The task is to find the pressure at which the lattice parameter b of Ba2LaCu3O7 (Pmmm) reaches 3.8297 Å, within 0.0040 Å. Calculations with PET-OMAD-S in UPET answer this. Calculations are available only at 0, 2.5, 5, 7.5 and 10 GPa.

The first run is at 0 GPa. It gives 3.8995 Å. A result that is too high calls for a change of setting. The change is chosen because pressure usually shortens the lattice parameters. 2.5 GPa is taken next. It yields 3.8804 Å.

A linear estimate gives about 9.1 GPa. The run is made at 10 GPa, as close as the settings allow. The result is 3.8294 Å. The result matches the target of 3.8297 Å within the tolerance. No further run is needed.

All runs are collected in the following table. They appear in the order in which they were carried out.

```
pressure (GPa)	b (Å)
0	3.8995
2.5	3.8804
10	3.8294
```